## The band gap of V2MoO8 (Cmm2) as a function of strain along [100] under uniaxial stress

We search for the strain along [100] under uniaxial stress that brings the band gap of V2MoO8 (Cmm2) to 0.88 eV, with a tolerance of 0.01 eV. Each run uses PBEsol in GPAW. Only the settings -1.5, -0.75, 0, +0.75 and +1.5 % are available for runs.

A first run at 0 % returns 0.79 eV. Too low, but a single point does not tell the direction. The second run, at -1.5 %, gives 0.88 eV. The value is close enough to the target, so the search ends after two runs.